Goal: a maximum zone-centre phonon frequency without LO shift of 172.14 cm⁻¹, within 4.00 cm⁻¹, among 9 crystals that contain selenium. Method r2SCAN, program VASP, one crystal per run. Listed below: candidates and mean atomic mass (known beforehand).

| candidate | structure | mean atomic mass (u) |
|---|---|---|
| CdHgTeSe | R3m | 130 |
| MnCdSe2 | R3m | 81 |
| Pd3Se2 | R32 | 95 |
| MgIn2Se4 | I-42m | 81 |
| ScSe | rock salt | 62 |
| IrSbSe | P2_13 | 131 |
| SnPbSe2 | Pmm2 | 121 |
| Cd2SeS | R3m | 84 |
| Mg2SeS | P-4m2 | 40 |

Earlier results for crystals that contain selenium show that a higher mean atomic mass mostly goes with a lower maximum zone-centre phonon frequency without LO shift. This guides the choice of candidates here.

Start with ScSe: 237.69 cm⁻¹. Above target, so higher mean atomic mass next: Pd3Se2, mean atomic mass 95 u, gives 212.27 cm⁻¹. Too high, so the search moves to a higher mean atomic mass. CdHgTeSe, with 130 u, gives 173.20 cm⁻¹. This crystal fits. No further candidates checked.